### What biaxial strain in the (010) plane brings the band gap of Ga3In2AsP4 (Imm2) to a target value

Which biaxial strain in the (010) plane brings the band gap of Ga3In2AsP4 (Imm2) to 0.68 eV, give or take 0.03 eV? The calculations below, done with revPBE in SIESTA, settle it. Structures came from an earlier relaxation with PBE. Keep in mind that calculations could only be done for -1.6, -0.8, 0, +0.8 and +1.6 %.

First try: 0 %, which gives 0.89 eV. That is too high, and one run doesn't show which way to go, so the second run is at -0.8 %. It gives 0.96 eV. Drawing a straight line through the last two points puts the target near +2.40 %. At +1.6 %, the closest setting available, the result is 0.60 eV. Linearly, the last two runs point to about +1.07 %. I used +0.8 %, the nearest setting, and got 0.74 eV. The search ends without a match. Results for +0.8 % and +1.6 % bracket 0.68 eV, yet both miss the tolerance. Of the two, +0.8 % is closer (0.74 eV). A linear estimate puts the target at about +1.14 %.